At which strain along [11-20] under uniaxial stress does the mean nearest-neighbour distance of SiC (P6_3mc) reach 1.8955 Å, within 0.0002 Å? Runs with PBE in the unnamed code answer this. The choice is limited to -1.5, -0.75, 0, +0.75 and +1.5 %, since calculations are possible at these settings and at no others.

A first run at -1.5 % yields 1.8835 Å. It is known that stretching a crystal usually moves its atoms apart. Because the current value is too low, the next run used -0.75 % and obtained 1.8894 Å. Drawing a straight line through the last two results puts the target near +0.03 %. The run at 0 %, the nearest setting, gives 1.8954 Å. This is within the tolerance. The search is complete after three runs.